### Biaxial strain in the (10-10) plane as a means of setting the volume per atom of InCuO2 (R-3m)

At which biaxial strain in the (10-10) plane does the volume per atom of InCuO2 (R-3m) attain 14.058 Å³, within a tolerance of 0.020 Å³? This question is addressed by PBE calculations in VASP 6.6.1. The available runs are restricted to settings of -1.6, -0.8, 0, +0.8 and +1.6 %.

At 0 %, the first result is 14.275 Å³. The current value is too high. As stretching a crystal usually gives it more volume, the appropriate next setting is -1.6 %, for which the calculation returned 14.048 Å³. The value thus meets the target of 14.058 Å³ within the stated tolerance, and the search ends here after two runs. An interpolation between the calculated points places exactly 14.058 Å³ at about -1.530 %.